At which biaxial strain in the (0001) plane does the mean nearest-neighbour distance of TiVWC2 (R3m) come to 2.1069 Å, within 0.0010 Å? Runs with r2SCAN in VASP were made to find out. No runs were possible between or beyond the listed settings, which were 0, +1.2, +2.4 and +3.6 %.

A first run at 0 % gave 2.0941 Å.

So far the value had been too low. It is known that stretching a crystal usually moves its atoms apart. On that basis +1.2 % was chosen next, and it gave 2.1007 Å.

A straight line through the last two runs reached the target at about +2.3 %. The nearest setting available, +2.4 %, gave 2.1072 Å.

With this the target was reached within the tolerance. The search took three runs in total.